We sought the biaxial strain in the (001) plane at which the minimum direct gap of Al5GaAs6 (Pmm2) reaches 1.40 eV, within 0.02 eV, using PBE+D4 calculations in CP2K. The calculations used structures that had previously been relaxed with PBE. Calculations are available only at -3, -1.5, 0, +1.5 and +3 %.

The starting point was −3 %, which gave 1.50 eV.
Starting at the limit of the range, the first run gave too high a value. The remaining settings all lie on one side of it. Of these, 0 % comes next. Its run gives 1.41 eV.
This lies within the tolerance of the target value. No further runs are needed.